Finding a target electron affinity among films with (001) faces that contain sulfur

The question is which of 9 films with (001) faces that contain sulfur has an electron affinity of 3.235 eV, within 0.100 eV. We calculate the electron affinity one candidate at a time with HSE06@PBE in GPAW. We did not relax the structures in this step. That had already been done with r2SCAN.

The band gap for each candidate is already known from earlier calculations:

| candidate | crystal structure | film | band gap (eV) |
|---|---|---|---|
| Na3SbS4(001) | I-43m | 14.2 Å | 3.14 |
| Pb4TeSe2S(001) | C2/m | 14.2 Å | 1.64 |
| Li2SO4(001) | P2_1/c | 7.9 Å | 7.45 |
| SnS2(001) | Fd-3m | 7.8 Å | 1.93 |
| BaMoS4(001) | I4_1/a | 8.1 Å | 2.40 |
| Na4ZnCdS4(001) | I222 | 10.9 Å | 3.14 |
| ZnS(001) | P4_2/mnm | 7.6 Å | 3.76 |
| AlGaS3(001) | C2/m | 20.3 Å | 2.65 |
| CsGaS2(001) | C2/c | 5.5 Å | 3.90 |

The choice is guided by earlier results for films with (001) faces that contain sulfur, where a larger band gap usually came with a smaller electron affinity.

1. The first candidate is AlGaS3(001), and its electron affinity comes out at 4.584 eV.
2. That is too high, so we move to a crystal with a larger band gap: CsGaS2(001), at 3.90 eV. It gives 1.678 eV.
3. Too low. Next is Na3SbS4(001), whose band gap is smaller at 3.14 eV, and it gives 3.786 eV.
4. Since the value is too high, we try ZnS(001), which has a larger band gap of 3.76 eV. Result: 3.222 eV.

The search is done, since this crystal is the match. Total: four runs.